At what thickness of a film with (10-10) faces does the band gap of AlN (wurtzite) come to 2.56 eV within 0.01 eV? I determined this with PBE calculations in CP2K 2026.2. The available runs cover 8.1, 10.8, 13.5 and 16.3 Å and nothing in between.

The run at 13.5 Å comes out at 2.72 eV. Since the result is too high and one point gives no direction, I add a run at 16.3 Å. It gives 2.76 eV. Since the last step took the value away from the target, I go to 8.1 Å instead. It gives 2.56 eV. This lies close enough to the target of 2.56 eV, and I stopped after three runs.

I list the runs below in the same order as I carried them out.

| thickness (Å) | band gap (eV) |
|---|---|
| 13.5 | 2.72 |
| 16.3 | 2.76 |
| 8.1 | 2.56 |